# A target minimum direct gap among crystals of space group C2/m

For 8 crystals of space group C2/m, the minimum direct gap is calculated with r2SCAN in VASP, candidate by candidate, until one reaches 2.13 eV within 0.10 eV.

The known mean atomic mass of the candidates is as follows.

| candidate | mean atomic mass (u) |
|---|---|
| YIn4N5 | 62 |
| Li2ScBiS4 | 50 |
| Y4SiO8 | 39 |
| Sc2GaInN4 | 41 |
| Sr2TaInO6 | 57 |
| Pb3Se2S | 135 |
| Ba2CuAg3O4 | 73 |
| La4SiO8 | 55 |

The choice of candidate follows a trend from earlier results for crystals of space group C2/m: where the mean atomic mass is higher, the minimum direct gap is mostly smaller. Calculation of Ba2CuAg3O4 comes first and gives 1.98 eV. The result lies below the target. Next is YIn4N5, whose mean atomic mass of 62 u is lower, and the calculation gives 0.97 eV. Against expectation, YIn4N5 moves the result away from the target. Since mean atomic mass does not account for everything, the search proceeds. To raise the result, the search moves to a lower mean atomic mass, choosing Sc2GaInN4 (41 u). Its result is 2.24 eV. Too high. The next candidate, Li2ScBiS4, has a higher mean atomic mass of 50 u and gives 2.11 eV. The value meets the target 2.13 eV within the tolerance, so this crystal is the result of the search.